## Determination of the strain along [100] under uniaxial stress that yields a prescribed density in TaW3Se8 (Imm2)

The aim is a density of 8.983 g/cm³ for TaW3Se8 (Imm2), with a tolerance of 0.004 g/cm³. The required strain along [100] under uniaxial stress is located by a series of rev-vdW-DF2 calculations in VASP 6.6.1. The settings considered here are restricted to 0, +0.5, +1 and +1.5 %.

At 0 %, a value of 9.035 g/cm³ is obtained. It is known that stretching a crystal usually lowers its density. With the current value too high, the calculation was therefore repeated at +1 %, which yielded 8.980 g/cm³. The result is therefore sufficiently close to the target of 8.983 g/cm³, and no further runs were needed. An exact value of 8.983 g/cm³ would correspond, by interpolation between the runs, to roughly +0.945 %.